I searched for the biaxial strain in the (0001) plane that gave BN (P6_3/mmc) a band gap of 5.37 eV within 0.01 eV, calculating each setting with MGGAC in VASP. I used structures that had been relaxed beforehand with r2SCAN+rVV10. Runs were possible at -3, -2, -1 and 0 % and at no other settings.

At 0 %, the first result was 5.27 eV. The result from the first run, made at an end setting, was too low. Because no setting existed past that end, the search could only continue in one direction, and -2 % gave 5.37 eV. With that run inside the tolerance, the search was complete after two runs.